A target substitution energy among lead-doped crystals

The question is which of 13 lead-doped crystals has a substitution energy of 1.68 eV, within 0.30 eV. I calculated the substitution energy with PBEsol in the unnamed plane-wave code, one candidate at a time. From earlier calculations we already know the distance to the site's neighbours of every candidate:

```
candidate  crystal structure                      defect  mean distance to neighbours (Å)
Sc3AlN4                 R-3m  Pb-doped, cell of 32 atoms                           2.2849
Y2ScGaN4                 R3m  Pb-doped, cell of 32 atoms                           2.3156
TiAl                  P4/mmm  Pb-doped, cell of 32 atoms                           2.9094
Ca3Ga8                  Immm  Pb-doped, cell of 33 atoms                           2.6496
SiO2                  P3_221  Pb-doped, cell of 27 atoms                           2.0328
SnSe               rock salt  Pb-doped, cell of 32 atoms                           3.0112
Nb3Sn                  Pm-3n  Pb-doped, cell of 32 atoms                           2.9727
InCuTe2                I-42d  Pb-doped, cell of 32 atoms                           3.0141
CdP2                  Pna2_1  Pb-doped, cell of 24 atoms                           2.5864
Si2GeSn                P-6m2  Pb-doped, cell of 32 atoms                           2.6281
MnAl12                  Im-3  Pb-doped, cell of 26 atoms                           2.9066
Ti3In               P6_3/mmc  Pb-doped, cell of 24 atoms                           2.9395
MgSi                     P-1  Pb-doped, cell of 36 atoms                           3.0013
```

Earlier results for lead-doped crystals show that a larger distance to the site's neighbours mostly goes with a lower substitution energy, so that's a useful guide for picking the next candidate.

1. First up: Pb-doped Ti3In, with a substitution energy of 0.18 eV.
2. That's too low, so next is a crystal with a smaller distance to the site's neighbours: Pb-doped Si2GeSn, at 2.6281 Å. It gives 0.72 eV.
3. From the last two results, a linear estimate gives a distance to the site's neighbours of about 2.0745 Å. Of the remaining crystals, Pb-doped SiO2 is nearest with 2.0328 Å. Its result is 7.50 eV.
4. A straight line through the last two results puts the target at a distance to the site's neighbours of about 2.5438 Å. Of the candidates left, Pb-doped CdP2 is closest (2.5864 Å), and it gives 1.75 eV.

This one meets the target of 1.68 eV, so the search ends here after four runs.